Among 9 tantalum-doped crystals, the aim is a substitution energy of −1.127 eV within 0.070 eV. Candidates are calculated one after another with PET-OMAD-S in UPET. Earlier calculations give the following values of change in volume per atom for the candidates.

```
candidate  crystal structure                                                               defect  change in volume (%)
Zr2NbC2N               P-3m1                                           Ta-doped, cell of 24 atoms                 −0.12
WSi2                  I4/mmm  Ta-doped, −3.6% biaxial strain in the (001) plane, cell of 27 atoms                  0.59
Ti3WC4                  R-3m                                           Ta-doped, cell of 32 atoms                  0.70
HfWO5                   Pmma                                           Ta-doped, cell of 28 atoms                  1.35
Hf5N4                   R-3m                                           Ta-doped, cell of 36 atoms                 −0.49
Zr3NbC4                 R-3m                                           Ta-doped, cell of 32 atoms                 −1.01
ZrHfN2                P4/mmm                                           Ta-doped, cell of 32 atoms                 −0.54
YNbN2               P6_3/mmc                                           Ta-doped, cell of 32 atoms                 −0.06
HfTi4N5                 R-3m                                           Ta-doped, cell of 40 atoms                 −0.49
```

For tantalum-doped crystals, earlier results point to a trend: a larger change in volume per atom mostly comes with a lower substitution energy. The choice of candidates follows it.

1. For Ta-doped Zr3NbC4, the first candidate, the result is 0.260 eV.
2. Too high. Moving to a larger change in volume per atom, the next choice is Ta-doped YNbN2 (−0.06 %), which yields −0.077 eV.
3. For Ta-doped Ti3WC4, chosen for its larger change in volume per atom of 0.70 % after a result that was too high, the calculation gives 0.074 eV.
4. Against the rule of thumb, Ta-doped Ti3WC4 moved the result away from the target. Clearly the change in volume per atom is not the only factor, and the search goes on. With the value above the target, Ta-doped HfWO5 is tried next for its larger change in volume per atom of 1.35 %. The result is −1.104 eV.

The target of −1.127 eV is met within the tolerance by this crystal, and no further candidates are needed.